The question was which of 8 crystals of space group I4mm has a longitudinal speed of sound of 5.906 km/s, within 0.200 km/s. The longitudinal speed of sound was calculated with PET-MAD-S 1.6 in UPET, for one candidate at a time. Listed below is the volume per atom of each candidate, taken from earlier calculations.

\begin{tabular}{lr}
\hline
candidate & volume per atom (Å³) \\
\hline
YScInN3 & 12.962 \\
Cs2PtClF5 & 21.958 \\
Cs2AgBiI5Br & 42.944 \\
V3W2MoSi3 & 13.859 \\
HfTiNbN3 & 10.806 \\
LaScInN3 & 14.471 \\
LaAl3Pt & 20.406 \\
Cs2PtCl5F & 29.476 \\
\hline
\end{tabular}

For crystals of space group I4mm, a larger volume per atom has been found in earlier results to go mostly with a lower longitudinal speed of sound. The choice was guided by this.

1. The first calculation was done for YScInN3 and gave a longitudinal speed of sound of 7.235 km/s.
2. Too high a result was obtained, and the next candidate, LaAl3Pt, was picked for its larger volume per atom of 20.406 Å³. Its result is 4.391 km/s.
3. By a linear estimate through the last two results, the target lies at a volume per atom of about 16.441 Å³. Among the remaining candidates, LaScInN3 is closest, at 14.471 Å³, and gave 5.901 km/s.

This crystal is therefore the one that was looked for, and the search was ended there.